For ZnSiN2 (P3m1), we search for the strain along [1-100] under uniaxial stress that gives a uniaxial stress of -2.3 GPa within 0.4 GPa, calculating each setting with PET-OMAD-S in UPET 0.3.1. Keep in mind that calculations are available only at -1.6, -0.8, +0.8 and +1.6 %, so the answer has to be one of these settings.

A first run at -1.6 % gives -4.1 GPa.

So far the result is too low. Recall that more stretching needs more tensile stress. Following that, we try -0.8 % next and obtain -2.2 GPa. The target is met within the tolerance, and the search is complete.